One candidate at a time, PBE calculations in CP2K 2026.2 give the maximum atomic spin moment of 8 crystals with the half-Heusler structure until one reaches 1.24 μB, within 0.10 μB. Before these calculations, all structures had been relaxed with PBEsol.

For each candidate, earlier calculations have already given the density of states near the Fermi level:

| candidate | DOS within 0.2 eV of the Fermi level (states/eV per atom) |
|---|---|
| VMoSi | 0.68 |
| MnPtSb | 0.28 |
| MnNiSb | 0.24 |
| CoMoSi | 1.23 |
| MnPtSn | 0.60 |
| NiMoSi | 1.89 |
| VNiSi | 1.27 |
| VPtSi | 0.72 |

In earlier results on crystals with the half-Heusler structure, densities of states near the Fermi level and maximum atomic spin moments mostly move in opposite directions: a higher density of states near the Fermi level, a smaller maximum atomic spin moment. That guides the choice.

To begin, NiMoSi was calculated. It gives 0.00 μB. Too low. A crystal with a lower density of states near the Fermi level comes next: VNiSi, at 1.27 states/eV per atom. It gives 0.99 μB. A straight line through the last two results puts the target at a density of states near the Fermi level of about 1.11 states/eV per atom. Closest among those left is CoMoSi (1.23 states/eV per atom), which gives 0.49 μB. Density of states near the Fermi level pointed one way, but the result for CoMoSi went the other. The rule of thumb has limits. To bring the value up, the next candidate has a lower density of states near the Fermi level: VPtSi (0.72 states/eV per atom). It returns 1.19 μB. VPtSi meets the target with 1.19 μB, after four runs.